**Matching a required electron affinity within a set of films with (11-20) faces**

Calculations with PBE in VASP are used to find, among 10 films with (11-20) faces, one whose electron affinity equals 1.29 eV within 0.08 eV. One candidate is calculated at a time.

Each candidate's band gap has already been calculated. The values are given in the table below.

```
candidate,crystal structure,film,band gap (eV)
AgSbTe2(11-20),R-3m,8.7 Å,0.28
Cd2AsCl(11-20),P3m1,4.5 Å,1.74
AlInSbAs(11-20),P3m1,10.9 Å,0.82
InN(11-20),–,"7 Å, In at the surface",0.52
K2Pb2SbP(11-20),P3m1,8.9 Å,0.40
Al2InSb2As(11-20),P3m1,6.6 Å,0.27
Pb3Te2Se(11-20),P-3m1,4.6 Å,1.24
PdTeSe(11-20),P3m1,3.9 Å,0.41
KYF4(11-20),R-3m,4.0 Å,6.55
BN(11-20),wurtzite,5.1 Å,3.92
```

Earlier results for films with (11-20) faces show that those with a larger band gap mostly have a smaller electron affinity. This guides the choice of the next candidate. For AlInSbAs(11-20), the first crystal calculated, the electron affinity is 4.14 eV. As the result exceeds the target, the next candidate should have a larger band gap. KYF4(11-20), with 6.55 eV, yields 1.30 eV. This crystal is the one that was sought, and the search ends here.